## Minimum direct gap of SrAlSiH (P3m1) as a function of biaxial strain in the (0001) plane

Sought: the biaxial strain in the (0001) plane that gives SrAlSiH (P3m1) a minimum direct gap of 1.429 eV ± 0.006 eV. Method: PBEsol. Program: Quantum ESPRESSO. Calculations are available only at -2.25, -1.5, -0.75 and 0 %.

Run 1: 0 %, result 1.298 eV. The value from the first run, taken at the outermost setting, was too low. This left one side of the range open, and -1.5 % was tried next, with the result 1.385 eV. A straight line through the last two results puts the target near -2.26 %. At -2.25 %, the nearest setting available, the value is 1.425 eV. This is within the tolerance of the target, and the search ends.